At which biaxial strain in the (001) plane does the minimum direct gap of ZnF2 (rutile) come to 3.42 eV, within 0.01 eV? Calculations with PBEsol in VASP answer this. Keep in mind that calculations are possible at 0, +1, +2 and +3 % only.

Starting at +1 %, the result is 3.38 eV. At this point the result is too low, but one run cannot show the direction. A second run at +2 % yields 3.42 eV. This result lies within the tolerance, and the search ends here.